Which of 9 crystals that contain potassium has a formation energy of -0.371 eV/atom, within 0.070 eV/atom? We calculate the formation energy for one candidate at a time, with PBEsol in GPAW. The table below lists the mean nearest-neighbour distance of every candidate, taken from earlier calculations.

| candidate | structure | mean nearest-neighbour distance (Å) |
|---|---|---|
| KHgF3 | cubic perovskite | 2.450 |
| KCdBi | P4/nmm | 3.205 |
| KLiZnTe2 | I-4m2 | 2.902 |
| K4AgAuP2 | C2/m | 2.855 |
| KScTi2O6 | P4/mmm | 2.062 |
| KNaNb2S6 | Pmm2 | 2.442 |
| K3GaCl6 | Fm-3m | 2.679 |
| KAg2SbTe4 | I-42m | 2.836 |
| K2Pb3Bi | R-3m | 3.485 |

In earlier results for crystals that contain potassium, the formation energy mostly rises with the mean nearest-neighbour distance, so a larger mean nearest-neighbour distance points to a higher formation energy. This guides our choice.

We start with KLiZnTe2. Its formation energy comes out as -0.819 eV/atom.

This lies below the target. A crystal with a larger mean nearest-neighbour distance comes next, namely KCdBi (3.205 Å), and the result is -0.323 eV/atom.

So this is the crystal we wanted, found after two runs.